# Adjusting share of S replaced by Se to reach a target lattice parameter a for SiS2 (I-42d)

Goal: a lattice parameter a of 5.90 Å for SiS2 (I-42d), within 0.02 Å, by adjusting the share of S replaced by Se. All runs use PBE in GPAW 26.7.0. The workflow only runs at a fixed set of settings, so I can choose among 0, 25, 75 and 100 % and no other values.

I start at 25 %, which gives 5.73 Å. Too low so far. I need a second point to see the direction, and the run at 75 % gives 5.90 Å. With that, the target is met and no further runs are needed.